Selecting among crystals of space group P2/m by minimum direct gap

Out of 11 crystals of space group P2/m, one with a minimum direct gap of 0.40 eV is wanted, within 0.04 eV. The minimum direct gap of each candidate is calculated separately, with r2SCAN in VASP. The calculations were performed on crystal structures previously relaxed with PBE+D3(BJ). For each candidate, the mean atomic mass is already known and is given in the following table.

| candidate | mean atomic mass (u) |
|---|---|
| ZrHf2SnS8 | 68.6 |
| PtSnSe2S2 | 89.3 |
| Sb4Se3S3 | 82.0 |
| ZrPtSe2S2 | 84.7 |
| TiPtSe2S2 | 77.5 |
| ZrPtS4 | 69.1 |
| Ga4TeSe3 | 80.4 |
| ZrTiN2Cl2 | 39.7 |
| Mo2SeS3 | 61.2 |
| HfPtSe4 | 114.9 |
| HfPtSe2S2 | 99.3 |

Among crystals of space group P2/m, a higher mean atomic mass has mostly gone together with a smaller minimum direct gap in earlier results, and the search uses this to choose the next candidate.

1. We start with Sb4Se3S3, which gives 0.25 eV.
2. This is too low, so the next candidate has a lower mean atomic mass: TiPtSe2S2, whose mean atomic mass is 77.5 u. It gives 0.39 eV.

With this result, the search for a crystal near 0.40 eV is complete.